Finding the pressure at which CoGe (P2_13) reaches a given maximum zone-centre phonon frequency without LO shift

At which pressure does CoGe (P2_13) have a maximum zone-centre phonon frequency without LO shift of 284.03 cm⁻¹, within 2.00 cm⁻¹? The calculations below, done with SevenNet-0 in SevenNet, answer this. The setup allows runs at 0, 5, 10, 15 and 20 GPa and at no other settings.

I started at 0 GPa, which gives 272.67 cm⁻¹. With the first run at the limit of the range giving a value that was too low, every remaining setting lies on one side of it. Next in line was 5 GPa, which gave 277.61 cm⁻¹.

A straight line through the last two runs reaches the target at about 11.5 GPa. The nearest available setting is 10 GPa, which gives 285.03 cm⁻¹. The result is within the tolerance. The search is finished after three runs.